Which of the crystals of three elements has the wanted volume per atom?

Among 12 crystals of three elements, we look for one with a volume per atom of 9.995 Å³, within 0.600 Å³. The volume per atom is calculated with PBEsol using VASP 6.6.1, for one candidate after another.

For each candidate we already know the mean atomic mass, as the following table shows.

| candidate | structure | mean atomic mass (u) |
|---|---|---|
| Si2Ge3Sn3 | Cm | 78.8 |
| Co4GeSn | Pmc2_1 | 71.2 |
| CuScO2 | P4/mmm | 35.1 |
| Li2WO4 | spinel | 37.4 |
| In2CuAg | P3m1 | 100.3 |
| NbCr4N5 | Immm | 37.1 |
| Nb3CrSe6 | P6_322 | 80.5 |
| FeHSe2 | P2_1/m | 53.7 |
| MnCd3O4 | Pm-3m | 57.0 |
| NiPt2Te3 | C2/m | 138.6 |
| PbPSe3 | P2_1/c | 95.0 |
| Si3Ge3Sn2 | P3m1 | 67.4 |

In earlier results for crystals of three elements, the mean atomic mass and the volume per atom have mostly risen together, so that a higher mean atomic mass usually means a larger volume per atom. We follow this pattern when choosing the next candidate. The search starts with FeHSe2, which gives 15.969 Å³. Too high. CuScO2, with a lower mean atomic mass of 35.1 u, comes next. It yields 10.274 Å³. Since the result lies within the tolerance of the target, this is the crystal we were searching for.